We search 10 crystals of three elements for one whose longitudinal speed of sound equals 9.04 km/s within 0.20 km/s. Each candidate requires a calculation with r2SCAN+rVV10, carried out in the unnamed code. Each candidate's mean atomic mass is available beforehand and is shown in the table.

| candidate | structure | mean atomic mass (u) |
|---|---|---|
| GaCuSe2 | P-4m2 | 72.8 |
| Al2CdS4 | spinel | 42.1 |
| MgPbO3 | R3c | 55.9 |
| ZrZnF6 | Fm-3m | 33.8 |
| TaAlFe2 | Heusler | 79.9 |
| WPbO4 | I4_1/a | 75.8 |
| Ti4CN3 | Pm-3m | 30.7 |
| ZrSi3O8 | Cmmm | 25.3 |
| Al3NiPt | P3m1 | 66.9 |
| SrSeO3 | P2_1/m | 42.9 |

Among crystals of three elements, a higher mean atomic mass has mostly been found together with a lower longitudinal speed of sound in earlier results. The search makes use of this.

We begin with WPbO4, which gives 3.72 km/s. Since the value lies below the target, Ti4CN3 follows, with its lower mean atomic mass of 30.7 u. It yields 10.54 km/s. The last two results indicate, by a linear estimate, a mean atomic mass of roughly 40.6 u. Among those left, Al2CdS4 with 42.1 u is nearest, and its result is 6.20 km/s. According to a straight line through the last two points, the target lies at a mean atomic mass of about 34.6 u. The remaining candidate closest to this is ZrZnF6 (33.8 u), giving 6.30 km/s. In total, four runs were carried out. Their results, like the rule used to choose candidates, indicate that the wanted crystal should have a mean atomic mass between 30.7 u and 33.8 u. Since no untried candidate lies within these bounds, the search stops at this point. The nearest value obtained was 10.54 km/s, for Ti4CN3.